**Finding, among crystals of three elements, a crystal that meets a required maximum zone-centre phonon frequency without LO shift**

We seek, among 12 crystals of three elements, a crystal with a maximum zone-centre phonon frequency without LO shift of 693.48 cm⁻¹ to within 20.00 cm⁻¹. Each candidate is calculated in turn with PET-OMat-S, using UPET. The table below lists the mean atomic mass, already known, for each of the candidates.

| candidate | mean atomic mass (u) |
|---|---|
| MgCuS2 (P-4m2) | 38 |
| LiAlO2 (R-3m) | 16 |
| Al3CoIr4 (P3m1) | 114 |
| CaHfAu10 (P6/mmm) | 182 |
| Mo2SiGe3 (Pm) | 73 |
| In2AsP (R-3m) | 84 |
| NbCo2Ni (Pmm2) | 67 |
| Li2Pd7Pt7 (C2) | 133 |
| MnCrP8 (C2) | 35 |
| Ni2CuPb (P3m1) | 97 |
| Cu5RhMo2 (Amm2) | 77 |
| Mg4OsN4 (P-43m) | 38 |

Earlier results for crystals of three elements show that those with a higher mean atomic mass mostly have a lower maximum zone-centre phonon frequency without LO shift. This guides the choice among the candidates.

The first candidate is Al3CoIr4, whose maximum zone-centre phonon frequency without LO shift comes out as 380.96 cm⁻¹.

As the last result is too low, we move to LiAlO2, whose mean atomic mass is lower at 16 u, and obtain 698.17 cm⁻¹.

This is the crystal that was sought, and the search ends here.